**Selection of a crystal from crystals that contain cadmium for a set band gap**

The question addressed was which of 14 crystals that contain cadmium would have a band gap of 2.60 eV with a tolerance of 0.10 eV. Calculations with PBEsol in GPAW 26.7.0 were performed on one candidate at a time. The atomic positions and cell shapes were taken from an earlier relaxation with PBE.

The mean atomic mass of each candidate was already known and is listed in the following table.

\begin{tabular}{lrr}
\hline
candidate & structure & mean atomic mass (u) \\
\hline
Sr3Nb2CdO9 & P-3m1 & 47.0 \\
Mg2CdHgTe3S & Pmm2 & 97.1 \\
Zn3CdSe2S2 & Pm & 66.3 \\
ZnCd3S4 & P-43m & 66.4 \\
Al2Cd & I4/mmm & 55.5 \\
CdZnS2 & P3m1 & 60.5 \\
CdPbTe2 & R3m & 143.7 \\
Cd2TeSe & Amm2 & 107.8 \\
Mg3CdTe2Se2 & Cmm2 & 74.8 \\
KCdF3 & cubic perovskite & 41.7 \\
Cd2SeS & Pmn2\_1 & 84.0 \\
CdPbTeS & R3m & 119.8 \\
CdAl2O4 & spinel & 32.9 \\
CdSiO3 & C2/m & 37.7 \\
\hline
\end{tabular}

For crystals that contain cadmium, previous results indicated that the mean atomic mass and the band gap mostly moved in opposite directions, those with a higher mean atomic mass having a smaller band gap. This informed the selection.

Starting with CdZnS2, the calculation gave 1.12 eV.

As the value fell short of the target, the next candidate was CdAl2O4, whose mean atomic mass was lower at 32.9 u. The result was 2.55 eV.

The crystal was therefore the one sought, and the search concluded.